The question here is which of 14 crystals that contain calcium has a band gap of 2.3 eV, within 0.1 eV, with the band gap calculated for one candidate at a time at the RPBE level in GPAW. Structural relaxation preceded the calculations and was performed with PBEsol.

Listed below is the known mean atomic mass of each candidate crystal.

```
candidate   structure  mean atomic mass (u)
KCaZrTaO6       F-43m                 44.73
BaCaZr2O6        Imm2                 45.59
CaNi2As2       I4/mmm                 61.46
CaHfAs2          R-3m                 92.10
Ca4SbPO          I4mm                 47.01
BaCaZr2O6        Pmm2                 45.59
CaPb           P4/mmm                123.64
Ca2IN            R-3m                 55.27
CaPd2As2       I4/mmm                 80.55
CaFe2As2       I4/mmm                 60.32
KCaZrBiO6       F-43m                 47.54
KCaZrNbO6       F-43m                 35.93
Ca4SbPO          Amm2                 47.01
SrCaTiPbO6        I-4                 47.88
```

The choice of candidates was guided by earlier results for crystals that contain calcium, in which a higher mean atomic mass is mostly accompanied by a smaller band gap. CaPd2As2 is taken as the first candidate and yields 0.0 eV. The value lies below the target, which points to a candidate whose mean atomic mass is lower. For KCaZrNbO6, with 35.93 u, the result is 2.5 eV. A straight line through the last two points indicates a mean atomic mass of about 39.50 u, and KCaZrTaO6, whose mean atomic mass of 44.73 u is the nearest among the rest, returns 2.8 eV. With KCaZrTaO6 the search moves away from the target, which indicates that the mean atomic mass alone does not decide the outcome. As the result exceeds the target, the search turns to a crystal with a higher mean atomic mass, namely Ca2IN (55.27 u), and obtains 2.3 eV. This crystal is therefore the one that was sought, and the search ended there.